The pressure at which Co3PdPt2O6 (C2/m) attains a chosen volume per atom

Using VASP 6.6.1 with r2SCAN, we looked for the pressure at which Co3PdPt2O6 (C2/m) attains a volume per atom of 9.970 Å³, accepting results within 0.030 Å³. Runs are available at 0, 4, 8 and 16 GPa and at no other settings.

The first run, at 0 GPa, gives 10.270 Å³. The value so far is too high. Since pressure lowers the volume per atom, the next run moved to 8 GPa, which gave 9.963 Å³. This meets the target of 9.970 Å³ within the tolerance, which concludes the search.